At what biaxial strain in the (0001) plane does the in-plane stress of CsLuS2 (P6_3/mmc) come to -2.620 GPa, within 0.300 GPa? This is settled by calculations with PBEsol in GPAW. No settings other than -3, -1.5, +1.5 and +3 % were accessible to the calculations.

Starting at -1.5 %, the result is -1.550 GPa. The result is too high, and because more stretching needs more tensile stress, the search moves to -3 %, where the value is -3.265 GPa. The search ends without a match. The settings -3 % and -1.5 % are neighbours whose results bracket the target of -2.620 GPa, though both miss the tolerance. The closest result is that of -3 %, at -3.265 GPa, and a linear estimate puts the target at about -2.4 %.